### Locating a chosen mean nearest-neighbour distance among crystals that contain indium

Among 12 crystals that contain indium, we seek one with a mean nearest-neighbour distance of 2.6508 Å within 0.0400 Å. The calculations use revPBE as implemented in GPAW 26.7.0, one candidate at a time.

The table below lists the known mean atomic mass of each candidate.

| candidate | mean atomic mass (u) |
|---|---|
| GaInO3 (R3c) | 46.51 |
| InAlN2 (R3m) | 42.45 |
| InCuO2 (R-3m) | 52.59 |
| InBSbAs (R3m) | 80.58 |
| InAuPtSn (F-43m) | 156.40 |
| InSb (wurtzite) | 118.29 |
| Al2GaInN4 (P3m1) | 36.82 |
| InBN2 (P3m1) | 38.41 |
| InBP2 (P3m1) | 46.89 |
| InSb (CsCl type) | 118.29 |
| InP (zinc blende) | 72.90 |
| In2AsP (P-4m2) | 83.88 |

Earlier results for crystals that contain indium show that a higher mean atomic mass mostly goes with a larger mean nearest-neighbour distance. This trend guides the choice of candidates.

Our first candidate, InBSbAs, yields 2.3067 Å.

The result undershoots. A higher mean atomic mass should help, so we take InSb (wurtzite) (118.29 u). It returns 2.8878 Å.

The value lies above the target, so we move to a lower mean atomic mass. In2AsP has 83.88 u and gives 2.6286 Å.

It matches 2.6508 Å within the tolerance. The search ends after three runs.